# Which share of Sb replaced by P gives the target density in InSb (zinc blende)

At which share of Sb replaced by P does the density of InSb (zinc blende) reach 5.0 g/cm³, to within 0.1 g/cm³? Calculations with MACE-MPA-0+D3(BJ) in MACE 0.3.16 answer this. The available settings are 0, 25, 50, 75 and 100 %, and no others.

The first run, at 0 %, gives 5.7 g/cm³. 25 % comes next and gives 5.5 g/cm³. The opening run, made at the end of the range, came out too high, which left only one direction to search. Closer, but not there yet. Going on to 50 % gives 5.3 g/cm³. The step was in the right direction but fell short. A run at 100 % gives 4.7 g/cm³. The last two runs, joined by a straight line, point to about 75 %. The run is made at 75 %, the nearest setting, and gives 5.0 g/cm³. This lies close enough to the target of 5.0 g/cm³, and the search stops after five runs.